**Finding the strain along [111] under uniaxial stress that sets the transverse strain of BP (zinc blende)**

Task: find the strain along [111] under uniaxial stress at which BP (zinc blende) has a transverse strain of 0.163 %, within 0.020 %. The runs use PBE in GPAW. The choice of setting is limited to -2.4, -1.2, +1.2 and +2.4 %.

The calculation at +1.2 % comes first. It gives -0.101 %. The result is too low. Recall that a crystal that is stretched in one direction usually shrinks across it. We therefore try -2.4 % and get 0.233 %.

A linear estimate from the last two runs gives about -1.6 %. The closest setting we can use is -1.2 %. The result is 0.111 %. The search ends without a match. 0.163 % falls between the results of the neighbouring settings -2.4 % and -1.2 %, but neither is within the tolerance. The closest is -1.2 %, at 0.111 %. Interpolating in a straight line gives about -1.7 %.

All runs described above are listed here in order.

| strain (%) | transverse strain (%) |
|---|---|
| 1.2 | -0.101 |
| -2.4 | 0.233 |
| -1.2 | 0.111 |